Which of 12 films with (101) faces has a density of states near the Fermi level of 0.203 states/eV per atom, within 0.030 states/eV per atom? The density of states near the Fermi level is calculated with r2SCAN in the unnamed code for one candidate at a time.

For each candidate the mean nearest-neighbour distance is already known from earlier work of this kind and appears in the table that follows.

```
candidate        crystal structure                     film  mean nearest-neighbour distance (Å)
MgZnPd2(101)                     –   9 Å, Mg at the surface                                2.598
NiRuSi4(101)                P4/mmm                    6.4 Å                                2.303
ScCo2Sn3(101)                    –   8 Å, Sc at the surface                                2.558
Zr2Ta10Si3(101)                  –  10 Å, Zr at the surface                                2.596
Ti4AlRu5(101)               P4/mmm                   11.9 Å                                2.519
Nb8Ru(101)                       –   9 Å, Nb at the surface                                2.650
Ba2LuCu3O6(101)             P4/mmm                    7.2 Å                                2.013
Mg2TaPt3(101)               P4/mmm                   11.1 Å                                2.694
Zr2Ni(101)                  I4/mcm                   10.0 Å                                2.623
TiCu(101)                   P4/nmm                   16.6 Å                                2.561
Th4CuAg(101)                     –   9 Å, Ag at the surface                                2.959
Y2BiO2(101)                 I4/mmm                    7.4 Å                                2.382
```

Previous results for films with (101) faces show mean nearest-neighbour distance and density of states near the Fermi level rising mostly together, those with a larger mean nearest-neighbour distance having a higher density of states near the Fermi level. This guides the selection.

For Mg2TaPt3(101), the first candidate, the calculated density of states near the Fermi level is 0.423 states/eV per atom.

This is too high, so a crystal with a smaller mean nearest-neighbour distance comes next: Ti4AlRu5(101), with a mean nearest-neighbour distance of 2.519 Å. It gives 0.353 states/eV per atom.

To bring the value down, a crystal with a smaller mean nearest-neighbour distance is needed. Y2BiO2(101), with 2.382 Å, gives 0.222 states/eV per atom.

The value matches 0.203 states/eV per atom within the tolerance, so this is the crystal sought.